This search looks for the thickness of a film with (001) faces that brings the mean nearest-neighbour distance of LiScO2 (P4_12_12) to 1.9336 Å, within 0.0010 Å, using MACE-MPA-0 in MACE. Possible settings: 4.9, 6.6, 8.2 and 9.9 Å only.

The first run, at 4.9 Å, gives 1.9084 Å. Since the first run was at the end of the range and already came out too low, the search can move in one direction only. 8.2 Å gives 1.9272 Å. Not far enough yet. The next run, further along at 9.9 Å, gives 1.9334 Å. The search ends with this run, as the result lies within the tolerance.